Determination of the thickness of a film with (11-20) faces required for a target minimum direct gap in AlH3 (R-3c)

The minimum direct gap of AlH3 (R-3c) was calculated with GPAW 26.7.0 at the PBEsol level for several values of the thickness of a film with (11-20) faces, until a value of 2.66 eV was reached within 0.03 eV. No runs are possible at settings other than 4.4, 6.6, 8.8 and 11 Å.

At 4.4 Å, a value of 3.03 eV was obtained. The first run sat at the edge of the available settings and exceeded the target. The search therefore moved inward to 8.8 Å, where the result was 2.48 eV. Since the target is bracketed by the runs at 4.4 Å and 8.8 Å, a run at 6.6 Å, between the two, was performed, yielding 2.67 eV. This is within the tolerance, and the search was therefore ended.